Which biaxial strain in the (001) plane gives Ga2TeSe2 (P1) a mean nearest-neighbour distance of 2.4539 Å, within 0.0007 Å? We address this with SevenNet-l3i5+D3(BJ) calculations in SevenNet. Calculations are available only at -2.4, 0, +1.2 and +2.4 %.

The initial setting is +2.4 %. It yields 2.4554 Å. The result to date is too high. The next step follows from the fact that stretching a crystal usually moves its atoms apart. Setting +1.2 % gives 2.4521 Å. The closest result, 2.4554 Å, comes from +2.4 %. It still lies outside the tolerance. The target of 2.4539 Å lies between the results of the neighbouring settings +1.2 % and +2.4 %. A linear interpolation between them gives about +1.9 %. No setting therefore satisfies the target.